Among 13 films that contain gallium, which one has an electron affinity of 3.653 eV, within 0.030 eV? We calculate the electron affinity one candidate at a time with r2SCAN in the unnamed code. The geometries used here come from an earlier relaxation with PBEsol.

From earlier calculations we already know the band gap of each candidate, which is listed here:

| candidate | crystal structure | film | band gap (eV) |
|---|---|---|---|
| Ga2AsN(11-20) | R3m | 5.4 Å | 0.63 |
| GaN(10-10) | wurtzite | 5.5 Å | 2.30 |
| GaInAsP(010) | Cm | 10.2 Å | 1.17 |
| MgGaInO4(11-20) | R3m | 8.4 Å | 2.35 |
| Ga3AlN4(010) | Cm | 4.7 Å | 1.87 |
| GaInSbAs(11-20) | P3m1 | 10.7 Å | 1.14 |
| GaCuSe2(110) | I-42d | 13.8 Å | 1.19 |
| Al3Ga2SbAs4(11-20) | R3m | 4.1 Å | 1.93 |
| Ga4SbAsP2(11-20) | R3m | 6.0 Å | 0.41 |
| Al2GaInP4(11-20) | R3m | 7.9 Å | 1.66 |
| Sc2GaInN4(010) | P2_1/m | 4.7 Å | 0.26 |
| Ga3InSbAs3(010) | Cm | 10.4 Å | 0.92 |
| AlGa4N5(10-10) | – | 14 Å, Al at the surface | 2.21 |

Earlier results for films that contain gallium show that a larger band gap mostly goes with a smaller electron affinity, and we use that to pick the next candidate.

Beginning with Ga3InSbAs3(010), we get an electron affinity of 4.123 eV.

The result is too high, so a crystal with a larger band gap comes next: Ga3AlN4(010), with a band gap of 1.87 eV. It gives 3.877 eV.

We're above the target, so we pick GaN(10-10), whose band gap of 2.30 eV is larger. That gives 3.660 eV.

With that result, close to 3.653 eV, this crystal is the one the search was looking for.